For Ga2TeSe (P3m1), what biaxial strain in the (0001) plane gives a strain normal to the plane of 0.717 % within 0.200 %? Calculations with PBE+D3(BJ), done in GPAW 26.7.0, will tell us. Keep in mind that the search is limited to the settings -2.4, -1.2, +1.2 and +2.4 %, because runs can only be carried out at these.

To start, we try −2.4 %, which gives 1.486 %. The result so far is too high. Since a crystal that is stretched in a plane usually gets thinner across it, the next setting should lie on the side that corrects this, so we ran −1.2 %, which gave 0.768 %. This meets the target within the tolerance, and the search stops here. All together, two runs were made.